Our aim is a minimum direct gap of 2.744 eV for AlP (wurtzite), within 0.020 eV. The setting to vary is the biaxial strain in the (0001) plane, and each run is an LDA calculation in CP2K. Runs can be done at -2.25, -1.5, -0.75 and 0 %, but not at any setting in between or beyond.

The search begins at 0 %, with a result of 2.369 eV.

The value from the first run, taken at one end of the settings, is too low. Settings on one side are all that is left to try. Next comes -1.5 %, giving 2.619 eV.

A linear estimate from the last two runs points to about -2.25 %. We use -2.25 %, the nearest setting we can run, and obtain 2.741 eV.

That is close enough to the target of 2.744 eV, so the search ends after three runs.